**Mean nearest-neighbour distance of CsAgO (I4/mmm) as a function of share of Cs replaced by K**

We look for the share of Cs replaced by K at which CsAgO (I4/mmm) has a mean nearest-neighbour distance of 2.260 Å. A deviation of up to 0.005 Å is accepted. Each run is a PBEsol calculation with GPAW. The list of possible settings is fixed: 0, 25, 50, 75 and 100 %. Runs at other settings are not possible.

Run 1 is at 50 % and gives 2.286 Å. The value is above the target. To find the direction, a second run is made at 0 %. The result is 2.340 Å. Drawing a straight line through the last two results gives about 74 %. The next run is at 75 %, the nearest option. The result is 2.258 Å. That is within the tolerance of the target. The search ends here.

Here is the full list of runs. The order is the order in which they were made.

| share replaced (%) | mean nearest-neighbour distance (Å) |
|---|---|
| 50 | 2.286 |
| 0 | 2.340 |
| 75 | 2.258 |